This workflow searches 9 crystals that contain magnesium for one whose mean nearest-neighbour distance equals 2.504 Å to within 0.030 Å, calculating candidates one after another with PBE in VASP 6.6.1.

The mean atomic mass of every candidate is already known and is listed in the table below.

| candidate | structure | mean atomic mass (u) |
|---|---|---|
| MgGeO2 | Pm | 32.2 |
| MgHg4S5 | R3m | 98.7 |
| MgCuS2 | P-4m2 | 38.0 |
| MgTiO3 | P4mm | 24.0 |
| Mg8SiGe3 | Pm-3m | 36.7 |
| MgHg2O3 | Cmc2_1 | 78.9 |
| MgCo4O5 | R3m | 34.0 |
| Mg2Ni | I4/mcm | 35.8 |
| MgCdNi4O8 | I-4m2 | 35.7 |

Among crystals that contain magnesium, earlier results show that those with a higher mean atomic mass mostly have a larger mean nearest-neighbour distance. This guides the choice of the next candidate.

The first calculation, for MgCo4O5, yields 1.952 Å. With the last result too low, MgHg4S5 is chosen next for its higher mean atomic mass of 98.7 u. Its calculation gives 2.557 Å. With the last result too high, MgHg2O3 is chosen next for its lower mean atomic mass of 78.9 u. Its calculation gives 2.089 Å. After three runs, the workflow stops without a crystal that meets the target of 2.504 Å. The results and the search rule both point to a mean atomic mass between 78.9 u and 98.7 u, but no candidate left untried lies there. Of the crystals computed, MgHg4S5 came nearest, with 2.557 Å.